The static permittivity of crystals that contain tellurium: a screening for a target value

We seek a crystal with a static permittivity of 18.40, within 0.40, among 9 crystals that contain tellurium. Each candidate is calculated in turn with r2SCAN, using the unnamed code. Earlier calculations give the band gap of each candidate. The values are listed below.

| candidate | structure | band gap (eV) |
|---|---|---|
| MgZn3Te2Se2 | C2 | 2.0 |
| Zn2TeSe | I-42d | 1.7 |
| BaTe | rock salt | 2.0 |
| BeTe | zinc blende | 2.4 |
| Mg2ZnHgTe3S | Cm | 1.5 |
| Mg2ZnHgTe4 | I-42m | 1.5 |
| MgTe | NiAs type | 1.4 |
| Mg3ZnTe4 | P-43m | 2.4 |
| TeSO6 | R-3 | 2.0 |

Earlier results for crystals that contain tellurium show that the band gap and the static permittivity mostly move in opposite directions. This trend guides the choice of candidates.

1. The search starts with MgZn3Te2Se2, which gives 9.39.
2. Too low a value calls for a smaller band gap. The candidate Mg2ZnHgTe3S, with 1.5 eV, is calculated next and gives 11.18.
3. Since the result is too low, a candidate with a smaller band gap is chosen. MgTe has a band gap of 1.4 eV and gives 18.42.

This crystal meets the target of 18.40 within the tolerance. Three runs were needed in total.